For Cu3Rh (Cmmm), the question was at which biaxial strain in the (001) plane its maximum zone-centre phonon frequency without LO shift would equal 271.91 cm⁻¹, to within 1.00 cm⁻¹. Runs with PBEsol in VASP were made to answer it. The calculations were restricted to the settings -1.5, -0.75, 0, +0.75 and +1.5 %, and no other values were accessible.

Starting at 0 %, the first result was 278.21 cm⁻¹. Too high a value had been obtained, and with only one run the direction was unclear. At +1.5 %, the second run gave 265.48 cm⁻¹.

A linear estimate from the last two runs put the target at about +0.74 %, so the next run was made at the nearest available setting, +0.75 %. It gave 271.73 cm⁻¹. The result lay within the tolerance of the target, so the search for 271.91 cm⁻¹ was complete after three runs.